The question here is which of 15 crystals that contain tin has a density of 9.6 g/cm³, within 0.3 g/cm³. The density is calculated for one candidate at a time with PBEsol in VASP.

The following table lists the known mean atomic mass of each candidate.

```
candidate    structure  mean atomic mass (u)
Cu2AgSn            R3m                    88
CoAgAu2Sn4        P2/m                   129
Ti2Ga2GeSn        P4mm                    71
NiAg2Sn           P3m1                    98
Si4Sn5C7          P3m1                    49
In2Ni2SnSb       P-4m2                    98
Sc6InSnB2        Fm-3m                    52
TiSiSn2O8        I-4m2                    37
Sn2SO5            C2/m                    44
Ti3SnSe8           P-4                    75
In4Ag3Au2Sn       Amm2                   130
Ba2TiSnSe6      P4/mmm                    92
Na2SnSbCO7      P2_1/m                    34
Ge2SnS2O4           P1                    44
CsTlSnCl6        F-43m                    74
```

Among crystals that contain tin, earlier results show that those with a higher mean atomic mass mostly have a higher density. This guides the choice of the next candidate.

For TiSiSn2O8, the first crystal calculated, the density is 5.4 g/cm³.

This is too low, so the next candidate should have a higher mean atomic mass. The choice is Ba2TiSnSe6, whose mean atomic mass is 92 u, and it gives 5.6 g/cm³.

The result falls short of the target, so the search moves to In4Ag3Au2Sn, whose mean atomic mass of 130 u is higher. It gives 10.5 g/cm³.

From the last two points, a linear estimate suggests a mean atomic mass of roughly 123 u. The candidate nearest to this is CoAgAu2Sn4, with 129 u, and its result is 10.4 g/cm³.

Since the result lies above the target, a crystal with a lower mean atomic mass is taken next: NiAg2Sn, at 98 u, which gives 9.6 g/cm³.

This crystal satisfies the target within the tolerance, which ends the search after five runs.